Calculations with PBE in the unnamed code are used to find which of 10 crystals that contain bromine has a width of the top valence band of 0.80 eV to within 0.07 eV, treating one candidate at a time. The following table gives, for each candidate, the volume per atom taken from earlier calculations.

```
candidate          structure  volume per atom (Å³)
LiBr               rock salt                  20.9
CsBr             zinc blende                  68.7
AgBr               rock salt                  24.9
RbBr               rock salt                  43.2
CsPbBr3     cubic perovskite                  43.3
SrBr2                anatase                  44.1
BeBr2               fluorite                  22.7
Cs2AgBiBr6             Fm-3m                  37.8
TlBr               CsCl type                  33.3
KBr                rock salt                  37.7
```

Earlier results for crystals that contain bromine show that those with a larger volume per atom mostly have a smaller width of the top valence band. This guides the choice of candidates.

For KBr, the first candidate, the result is 0.49 eV. To bring the result up, a candidate with a smaller volume per atom is needed. The next calculation is for AgBr, with a volume per atom of 24.9 Å³, and gives 2.16 eV. On a linear estimate from the last two results, the target corresponds to a volume per atom of about 35.3 Å³. The nearest remaining candidate is TlBr, with 33.3 Å³. It gives 1.68 eV. The search was closed after three runs. The range in which the sought volume per atom should lie, 33.3 Å³ to 37.7 Å³, was inferred from the accumulated results and the guiding rule. No untried candidate falls within it. The closest result was 0.49 eV, obtained for KBr.